Which biaxial strain in the (11-20) plane gives ZnS (wurtzite) a phonon-limited electron mobility at 300 K normal to the strained plane of 470.62 cm²/(V s), within 3.00 cm²/(V s)? Calculations with PBEsol in Quantum ESPRESSO settle this. Mobilities combine HSE06 bands (VASP) with GGA electron–phonon couplings (Quantum ESPRESSO). We can run the calculations only at -3, -2, -1 and 0 %.

At 0 %, the first calculation yields 449.71 cm²/(V s). Our first run sits at an extreme setting, and its value comes out too low. Only settings on one side remain, so we try -2 % next, which gives 488.05 cm²/(V s). Fitting a straight line to the last two runs puts the target near -1.1 %. We take -1 %, the closest setting, which yields 468.82 cm²/(V s). With this result inside the tolerance, the search is complete.

Here are all of these runs in one table, in the order we ran them.

```json
[
  {"strain (%)": 0, "phonon-limited electron mobility at 300 K normal to the strained plane (cm²/(V s))": 449.71},
  {"strain (%)": -2, "phonon-limited electron mobility at 300 K normal to the strained plane (cm²/(V s))": 488.05},
  {"strain (%)": -1, "phonon-limited electron mobility at 300 K normal to the strained plane (cm²/(V s))": 468.82}
]
```